This section concerns the biaxial strain in the (0001) plane needed for the in-plane stress of AlBPN (P-6m2) to reach −13.84 GPa, within a tolerance of 1.00 GPa. I ran PBE+D3(BJ) calculations in VASP at successive settings. Calculations can be carried out only at the following settings: -2, -1, +1 and +2 %.

My first run used +1 % and gave a value of 5.77 GPa. The value obtained so far was too high. Since more stretching needs more tensile stress, I chose −1 % as the next setting, which gave −6.42 GPa. From a linear estimate through the last two points, the target should lie at roughly −2.2 %. I chose −2 % as the nearest available setting, which gave −13.54 GPa. This lies within the tolerance around the target of −13.84 GPa, so I ended the search after three runs.